The runs below search 9 crystals of the Cu3Au type for one with a Debye temperature of 391.4 K, within 6.0 K. Candidates are taken in turn, and each is calculated with PBEsol in VASP 6.6.1. The following table lists the candidates together with their volume per atom, which earlier calculations had already provided.

```
candidate	volume per atom (Å³)
Ru3Sb	14.864
Mg3Ni	17.250
Al3Rh	14.191
Sc3In	22.209
AgRh3	14.237
LaY3	31.817
Al3Ir	14.210
NbCo3	11.500
Al3Ag	16.411
```

The choice of candidates followed a trend seen in earlier results for crystals of the Cu3Au type, where a larger volume per atom mostly comes with a lower Debye temperature.

A first calculation, for Ru3Sb, returns 341.7 K. The result is too low. A crystal with a smaller volume per atom is chosen next, namely NbCo3, with 11.500 Å³, and the calculation gives 569.4 K. A straight line through the last two results puts the target at a volume per atom of about 14.130 Å³. Of the candidates left, Al3Rh comes closest, with 14.191 Å³, and gives 430.8 K. From a straight line through the previous two points, the target should correspond to a volume per atom of about 14.956 Å³. The candidate nearest to this is AgRh3, with 14.237 Å³, which gives 388.2 K. That result matches the target of 391.4 K, so this crystal is the one that was sought.